The aim is to find, among 11 crystals of space group I-42m, one with a band gap of 0.990 eV ± 0.100 eV. Candidates are calculated one by one with PBEsol in the unnamed plane-wave code. The mean atomic mass of each candidate is already known. It is listed below.

| candidate | mean atomic mass (u) |
|---|---|
| MgCd2HgS4 | 72.24 |
| In4SnPb3 | 149.95 |
| Cu2HgPbTe4 | 130.66 |
| SrLi2SnS4 | 43.56 |
| AlCd2AgO4 | 52.96 |
| LaAl2BiO6 | 49.78 |
| AlNi2AgTe4 | 95.33 |
| Mg2GaAuS4 | 55.44 |
| Mg2ZnHgTe4 | 103.12 |
| Na3NbO8 | 24.16 |
| Zn2AlAgO4 | 41.20 |

Earlier results for crystals of space group I-42m show that those with a higher mean atomic mass mostly have a smaller band gap. This guides the choice.

First candidate: In4SnPb3. Result: 0.000 eV. This is too low. A crystal with a lower mean atomic mass is next: Mg2ZnHgTe4, with 103.12 u. It gives 1.013 eV. This crystal matches the target. No further candidates are needed.